This section looks for a crystal among 9 crystals that contain oxygen whose effective hole mass is 0.947 mₑ, give or take 0.100 mₑ. Candidates are calculated one by one with r2SCAN+rVV10 in VASP. The geometries were taken from an earlier relaxation carried out with PBEsol. For reference, the following table lists the minimum direct gap of each candidate, taken from earlier calculations.

| candidate | structure | minimum direct gap (eV) |
|---|---|---|
| HfTiPb2O6 | P4mm | 3.26 |
| MgZn5O6 | C222 | 1.51 |
| YAsO4 | I4_1/a | 4.53 |
| NaReO4 | I4_1/a | 3.82 |
| HfGeO4 | I-4m2 | 3.90 |
| NbGaO4 | I-4m2 | 2.50 |
| Sc2ZnGeO6 | I4/m | 2.15 |
| LuGa2BiO6 | P-3m1 | 2.75 |
| PbZrO3 | P4mm | 3.00 |

Earlier results for crystals that contain oxygen show that those with a larger minimum direct gap mostly have a larger effective hole mass, which helps guide the choice here.

First up is YAsO4, which gives 1.809 mₑ. With the result above the target, we try NaReO4, whose minimum direct gap of 3.82 eV is smaller. Its result is 3.047 mₑ. The outcome for NaReO4 runs against the rule of thumb, so the minimum direct gap cannot be all that matters. We proceed with the remaining candidates. Since the result is above the target, the next candidate should have a smaller minimum direct gap. We pick Sc2ZnGeO6 (2.15 eV), which gives 0.968 mₑ. That makes it the crystal the search was after, and it ends after three runs.